To find a crystal with an ionisation energy of 8.238 eV (within 0.100 eV) among 9 sheets that contain molybdenum, I ran r2SCAN+rVV10 calculations in VASP 6.6.1, one candidate after another. Here are the mean nearest-neighbour distances of the candidates, as known from previous calculations:

| candidate | form | mean nearest-neighbour distance (Å) |
|---|---|---|
| MoSe2 | single layer | 2.5297 |
| Hg2MoO4 | 2 layers | 1.9059 |
| MoO3 | 2 layers | 1.7588 |
| WMoTe3Se | 2 layers | 2.6285 |
| WMoSe4 | single layer | 2.5295 |
| Mo2SeS3 | 2 layers | 2.4222 |
| CdMoTeO6 | 2 layers | 1.8612 |
| WMoSe2S2 | single layer | 2.4450 |
| MoTe2 | 4 layers | 2.7232 |

Among sheets that contain molybdenum, a larger mean nearest-neighbour distance usually goes with a lower ionisation energy, at least in earlier results. That steered which candidates I picked. MoSe2 was calculated first and gave an ionisation energy of 5.583 eV. Since the result is below the target, I picked CdMoTeO6, whose mean nearest-neighbour distance is smaller, at 1.8612 Å. It came out at 8.286 eV. This crystal fits the target, so no further candidates needed checking.